Let's find the share of Hf replaced by Zr at which the lattice parameter b of Hf3CN2 (P2_1/m) hits 3.2740 Å, within 0.0030 Å. We use VASP with r2SCAN for each run. Keep in mind that runs are possible only at 0, 33.3, 50, 83.3 and 100 %, and at no other setting.

First we try 50 %. The result is 3.2481 Å. That falls short of the target. Since one run can't show the direction, we also try 83.3 %, which gives 3.2653 Å. We moved in the right direction but fell short. The next run is further on, at 100 %, and gives 3.2750 Å. So 100 % does it, with 3.2750 Å. We got there in three runs.

To keep track, this is the full list of runs, in the order they were done.

```
share replaced (%)	b (Å)
50	3.2481
83.3	3.2653
100	3.2750
```